The effective hole mass of 12 crystals of three elements is calculated one candidate at a time, with AM05 in SIESTA 5.4.2, until one comes within 0.1 mₑ of 1.9 mₑ.

The minimum direct gap of each candidate, known from earlier calculations, is listed in the following table.

```
candidate     structure  minimum direct gap (eV)
Ca3AsCl3          Pm-3m                    1.826
Li2GeSe3           Imm2                    0.664
AgBiO2             C2/m                    1.821
ScTaO4            I-4m2                    2.939
SnPb3Te4         P4/mmm                    0.372
HfSnO4             Cmmm                    1.926
SnSiO4             Pnc2                    2.130
Mg2Zn3Se5           R3m                    1.649
ZrCdO3              R3c                    2.583
InBN2              P3m1                    0.790
TiNiGe     half-Heusler                    1.474
MgZn4O5           I-4m2                    1.244
```

In selecting candidates, use was made of the observation that crystals of three elements with a larger minimum direct gap mostly have a larger effective hole mass, according to earlier results.

ZrCdO3 is calculated first and gives 2.2 mₑ. This result is too high, so a crystal with a smaller minimum direct gap is taken next: HfSnO4, with 1.926 eV. It gives 1.7 mₑ. By a straight line through the last two points, the target corresponds to a minimum direct gap of about 2.189 eV. SnSiO4, with 2.130 eV, is the closest of the remaining crystals and gives 1.9 mₑ. Its value lies within the tolerance, and it is thus the crystal sought.